To find the thickness of a film with (110) faces that brings the minimum direct gap of KCl (CsCl type) to 4.26 eV (within 0.01 eV), I ran a series of PBEsol calculations with GPAW. Only the following settings are available for the runs: 7.9, 10.6, 13.2 and 15.9 Å.

I started at 10.6 Å, which gives 4.35 eV. Too high, but a single run doesn't show the trend. A second run at 15.9 Å gives 4.40 eV. That step went the wrong way, so the next run is on the other side, at 7.9 Å. It gives 4.26 eV. That is within the tolerance, so the search stops here.

For reference, here are all the runs described above, in the order they were made:

```
thickness (Å),minimum direct gap (eV)
10.6,4.35
15.9,4.40
7.9,4.26
```